This search runs through 12 films with (110) faces, one PBE+D3(BJ) calculation in Quantum ESPRESSO at a time, until an electron affinity of 4.76 eV, within 0.10 eV, turns up. The structures come from an earlier relaxation with PBEsol. Earlier work has calculated the band gap for all candidates. The table lists them.

| candidate | crystal structure | film | band gap (eV) |
|---|---|---|---|
| AlCuSe2(110) | I-42d | 7.9 Å | 1.4 |
| BaS(110) | rock salt | 20.2 Å | 1.7 |
| GaN(110) | zinc blende | 11.1 Å | 1.6 |
| SrCaSbI(110) | P4/mmm | 9.9 Å | 0.5 |
| CsI(110) | rock salt | 5.4 Å | 3.8 |
| BAs(110) | zinc blende | 6.8 Å | 0.4 |
| RbCl(110) | CsCl type | 16.5 Å | 4.4 |
| ZnSe2(110) | Pa-3 | 8.8 Å | 0.9 |
| InSb(110) | zinc blende | 13.9 Å | 0.6 |
| In2SbAs(110) | – | 9 Å, Sb at the surface | 0.6 |
| AgCl(110) | – | 10 Å, Ag at the surface | 0.9 |
| RbH(110) | rock salt | 10.5 Å | 2.2 |

The search draws on a trend in earlier results for films with (110) faces. Those with a larger band gap mostly show a smaller electron affinity.

We begin with RbCl(110), which gives 1.12 eV. The result falls short. The next candidate, ZnSe2(110), has a smaller band gap of 0.9 eV and yields 4.23 eV. Too low. We turn to BAs(110), whose band gap is smaller at 0.4 eV, and obtain 4.80 eV. The result meets the target of 4.76 eV, so this crystal is the answer.